This part of the work searches over strain along [111] under uniaxial stress for LaAlO3 (cubic perovskite) until its volume per atom matches 11.047 Å³ to within 0.020 Å³, using PBE calculations in SIESTA. The available settings are -4.5, -3, -1.5 and 0 %, and nothing in between can be run.

The first run, at -3 %, gives 10.939 Å³. Our current value is too low, and stretching a crystal usually gives it more volume. That tells us which side to search, so the next setting was -1.5 %, giving 11.048 Å³. That is within the tolerance, so the search ends here after two runs. If we interpolate between the runs, a value of exactly 11.047 Å³ corresponds to about -1.51 %.